Search over share of Pt replaced by Ir for a chosen mean nearest-neighbour distance of PdPtGe (Pm)

At what share of Pt replaced by Ir does the mean nearest-neighbour distance of PdPtGe (Pm) come to 2.5067 Å within 0.0020 Å? I determined this with vdW-DF-C09 calculations in SIESTA. The available runs cover 0, 33.3, 66.7 and 100 % and nothing in between.

The run at 66.7 % comes out at 2.4949 Å. That is too low, and one run does not tell me which way to go, so I try 0 % next. It gives 2.5294 Å. A straight line through the last two runs reaches the target at about 44 %. The nearest setting available is 33.3 %, which gives 2.5054 Å. This lies close enough to the target of 2.5067 Å, and I stopped after three runs.